# Finding the pressure that sets the change in volume per atom of SiGe3O8 (Immm)

Question: at which pressure does the change in volume per atom of SiGe3O8 (Immm) reach -1.33 %, within 0.10 %? We answer this with rigid-ion Morse calculations in LAMMPS 22 Jul 2025. Only the settings 1.5, 3, 4.5 and 6 GPa are available for runs.

The search begins at 6 GPa, with a result of -1.99 %. The opening run used one end of the settings. Its value is below what we want. Only the settings on one side can help now. With 4.5 GPa, the result is -1.52 %.

Not far enough yet. Continuing in the same direction, we try 3 GPa. This gives -1.03 %. None of the available settings hits the target of -1.33 %. It sits between the results for the adjacent settings 3 GPa and 4.5 GPa. Both are outside the tolerance. Of the two, 4.5 GPa is closer, with -1.52 %. Linear interpolation reaches the target at about 3.9 GPa.